### Adjusting strain along [100] under uniaxial stress to reach a target volume per atom in Ga4As3P (Amm2)

Calculations at the PBE level in VASP are used here to find at which strain along [100] under uniaxial stress the volume per atom of Ga4As3P (Amm2) equals 23.12 Å³, within 0.02 Å³. We can run the calculations at 0, +1.2, +2.4 and +3.6 %, and at no other settings.

At +3.6 %, the first result is 23.43 Å³. At present the value is too high. Physics tells us that stretching a crystal usually gives it more volume, so +1.2 % comes next. Its result is 23.13 Å³. This lies within the tolerance, so the search ends here.